The question is which pressure brings the maximum atomic spin moment of Y2MnFeO6 (P-6m2) to 3.589 μB, within 0.001 μB. Calculations with PBEsol in VASP 6.6.1 answer it. The set of possible settings is limited to 0, 4, 8 and 16 GPa.

First setting: 8 GPa. Result: 3.585 μB.

This undershoots the target. A second setting, 16 GPa, tests the direction. The result is 3.487 μB.

The result moved away from the target. So the search turns to 4 GPa, on the opposite side. The result is 3.589 μB.

This matches the target within the tolerance. The search ends here.